## How to find the strain along [100] under uniaxial stress that gives Cu2GeO4 (I4_1/amd) a wanted mean nearest-neighbour distance

At which strain along [100] under uniaxial stress does the mean nearest-neighbour distance of Cu2GeO4 (I4_1/amd) reach 1.8470 Å, within 0.0007 Å? We answer this with calculations using PBE in VASP 6.6.1. Runs are available at -2, -1, 0, +1 and +2 % and at no other settings.

We start at +1 % and get 1.8431 Å. The result is too low, and stretching a crystal usually moves its atoms apart. Following that, we choose +2 % for the next run and obtain 1.8466 Å. We are now close enough to the target of 1.8470 Å, and the search is complete after two runs.